Goal for VBiSe4 (Cm): find the pressure that gives a lattice parameter c of 6.6947 Å, to within 0.0020 Å. Runs are done in CP2K at the LDA level. We can set up runs at 0, 0.5, 1 and 2 GPa and at no other setting.

First run at 0 GPa: 6.7050 Å. So far the value is too high. Known from physics: pressure usually shortens the lattice parameters. Next run uses 1 GPa and gives 6.6835 Å. Straight-line estimate: 0.48 GPa. The run at 0.5 GPa, nearest to it, yields 6.6936 Å. That is within the tolerance of the target, so the search stops here.

Each run from the steps above appears here in sequence.

| pressure (GPa) | c (Å) |
|---|---|
| 0 | 6.7050 |
| 1 | 6.6835 |
| 0.5 | 6.6936 |